Selection of crystals of three elements by minimum direct gap

For 14 crystals of three elements, the minimum direct gap is calculated successively with r2SCAN in GPAW until one is found with a value of 3.96 eV, within 0.20 eV.

Previous calculations have established the formation energy of each candidate, and these values are summarized in the table.

| candidate | structure | formation energy (eV/atom) |
|---|---|---|
| GaAlP2 | P3m1 | -0.62 |
| ScGaN2 | P3m1 | -1.19 |
| KGaF4 | I-4m2 | -2.84 |
| ZnHgS2 | P6_3mc | -0.59 |
| SiGeO4 | P321 | -2.29 |
| Pb8Se5S3 | P2/m | -0.67 |
| In4As3P | P-43m | -0.39 |
| PdPbS2 | Imma | -0.51 |
| Cd2TeS | P3m1 | -0.64 |
| Al3Ga4As7 | Cm | -0.53 |
| MgGeO2 | R-3m | -1.65 |
| Si3Sn2O10 | Imm2 | -2.28 |
| CdPbSe2 | I4/mcm | -0.57 |
| K3SbBr6 | Fm-3m | -1.51 |

For crystals of three elements, the minimum direct gap has been found in most cases to decrease as the formation energy increases, which informs the selection of the next candidate. The initial candidate, Cd2TeS, gives a value of 0.46 eV. This result is too low, so a crystal with a lower formation energy is taken next: Si3Sn2O10, whose formation energy is -2.28 eV/atom. It gives 3.97 eV. Accordingly, this is the crystal sought, and no further candidates need to be examined.